The task is to find which of 16 crystals of the CsCl type has a density of 7.9 g/cm³, to within 0.4 g/cm³. Calculations with r2SCAN in VASP give the density of one candidate at a time.

We already know the mean atomic mass of every candidate and list it below.

| candidate | mean atomic mass (u) |
|---|---|
| MoS | 64.00 |
| YTl | 146.64 |
| LiMo | 51.45 |
| PdGe | 89.53 |
| AgF | 63.43 |
| MgB | 17.56 |
| HoBi | 186.95 |
| WS | 107.95 |
| PtGe | 133.86 |
| AlRu | 64.03 |
| GdMn | 106.09 |
| CaO | 28.04 |
| RbBr | 82.69 |
| HfC | 95.25 |
| NaI | 74.95 |
| NiGe | 65.66 |

Among crystals of the CsCl type, a higher mean atomic mass mostly goes with a higher density, as earlier results show. The search uses this to pick candidates.

1. The first candidate is HoBi, and its density is 10.2 g/cm³.
2. Too high, so we pick a crystal with a lower mean atomic mass. The choice is YTl, at 146.64 u, which gives 9.0 g/cm³.
3. The last two results, joined by a straight line, reach the target at a mean atomic mass of about 109.69 u. Next comes WS, the closest left at 107.95 u, which gives 12.7 g/cm³.
4. For WS, the value moves the wrong way despite its mean atomic mass, which shows the limits of the rule of thumb. The search continues. To bring the result down, the next candidate is LiMo, whose mean atomic mass of 51.45 u is lower. It gives 6.4 g/cm³.
5. A straight line through the last two results puts the target at a mean atomic mass of about 64.90 u. Of the candidates left, NiGe comes nearest with 65.66 u, and it gives 8.6 g/cm³.
6. A linear estimate calls for a mean atomic mass of about 61.14 u. The nearest candidate still untried is AgF, at 63.43 u, and its result is 8.0 g/cm³.

This crystal fits the target of 7.9 g/cm³, and the search concludes after six runs in total.